Out of 15 crystals that contain arsenic, which one has a density of 7.7 g/cm³, within 0.4 g/cm³? We calculate density one candidate at a time with SCAN in GPAW 26.7.0. Here's the mean atomic mass of each candidate, which we already know:

```
candidate              mean atomic mass (u)
TaNbAsP (Imm2)                           95
NaSrAs (half-Heusler)                    62
Cs2AgAsCl6 (Fm-3m)                       66
CaMg2As2 (P-3m1)                         48
BaRu2As2 (I4/mmm)                        98
BaMg2As2 (P-3m1)                         67
GaInSbAs (R3m)                           95
KSr2AsBr2 (P-6m2)                        75
HfIrAs (half-Heusler)                   149
InAs (wurtzite)                          95
TaAs (I4_1md)                           128
InAs (zinc blende)                       95
Al3AsP2 (P3m1)                           36
GaInAs2 (R3m)                            84
K2Be2BiAs (P-6m2)                        63
```

Here's a helpful pattern: among crystals that contain arsenic, the mean atomic mass and the density tend to rise together. A higher mean atomic mass mostly means a higher density.

First up is InAs (wurtzite): 5.6 g/cm³. Too low. Next is TaAs, whose mean atomic mass is higher at 128 u, and it gives 12.5 g/cm³. Fitting a straight line through the last two results, we'd want a mean atomic mass of roughly 105 u. BaRu2As2 comes closest among the rest at 98 u. It gives 7.6 g/cm³. So this is the crystal we were looking for.